Finding the strain along [100] under uniaxial stress that gives NiPd2IrGe2 (P-4m2) its target uniaxial stress

The question for NiPd2IrGe2 (P-4m2) is at which strain along [100] under uniaxial stress its uniaxial stress reaches −1.107 GPa, within 0.100 GPa. We answer it with MACE-MPA-0 calculations in MACE 0.3.16. The settings available for runs are -2.4, -1.2, +1.2 and +2.4 %, and only those.

Starting point: +2.4 %, which gives 1.402 GPa. So far the result is too high. We know that more stretching needs more tensile stress, so that points to −1.2 % as the next setting. It gives −0.584 GPa. The straight line through the two most recent runs hits the target around −2.1 %. At −2.4 %, the nearest available setting, we get −1.045 GPa. That result is within the tolerance, which wraps up the search after three runs.